The target is a mean nearest-neighbour distance of 2.735 Å, within 0.030 Å, among 14 crystals that contain tantalum. Each candidate is calculated in turn with PBE, using SIESTA.

The table lists the candidates with their known mean atomic masses.

```
candidate  structure  mean atomic mass (u)
TaMo3          Fm-3m                   117
TaNb2P3        P-6m2                    77
TiTa2VO8        Imm2                    49
Ta2CuRu       I4/mmm                   132
MgTa2SnO8       Amm2                    53
TaW3            Cmmm                   183
TaNbS5            Pm                    62
TaW6            C2/m                   183
Ta3Si5Ge          Cm                    84
Ta2Nb2VN5       C2/m                    67
TaBiSe4         Cmmm                   118
Hf2Ta3C5        C2/m                    96
TiTaCN        P4/mmm                    64
Ta2NbW2C5       R-3m                    88
```

In earlier results for crystals that contain tantalum, crystals whose mean atomic mass is higher mostly had a larger mean nearest-neighbour distance. The search follows this rule within the family.

The first candidate is TaNb2P3, with a mean nearest-neighbour distance of 2.547 Å.

The value is below the target. A candidate with a higher mean atomic mass, Hf2Ta3C5 at 96 u, gives 2.252 Å.

With Hf2Ta3C5, the result moves the wrong way, which shows that mean atomic mass alone does not decide the outcome. With the result too low, TaW6 is chosen for its higher mean atomic mass of 183 u. It returns 2.748 Å.

That value meets the target of 2.735 Å, so this crystal is the one looked for.